**Search for the shear strain between [001] and [110] at which Ca3SnO (Pm-3m) reaches a set mean nearest-neighbour distance**

Aim: the shear strain between [001] and [110] that brings the mean nearest-neighbour distance of Ca3SnO (Pm-3m) to 2.5818 Å, within 0.0008 Å. Method: PBEsol in VASP 6.6.1. The set of settings I can compute is fixed to 0, +2.25, +4.5 and +6.75 %, and no other setting can be checked.

At 0 %, the first calculation yields 2.5874 Å. I began at the extreme setting of the range. That result was above the target, which leaves only the settings on one side. With +2.25 % I get 2.5821 Å. With this the target is met, and I close the search after two runs.